The question is which biaxial strain in the (100) plane brings the volume per atom of Al2CuRu (Cmmm) to 12.96 Å³, within 0.01 Å³. Each run uses PET-MAD-S 1.6 in UPET 0.3.1. The search is limited to runs at -1.5, -1, -0.5 and 0 %.

Starting at -1 % gives 12.89 Å³. So far the result is too low, and stretching a crystal usually gives it more volume. The search therefore moves to 0 %: 13.03 Å³. A linear estimate from the last two runs puts the target near -0.50 %. The closest setting, -0.5 %, yields 12.96 Å³. That is close enough to 12.96 Å³, within tolerance, so no further run is made.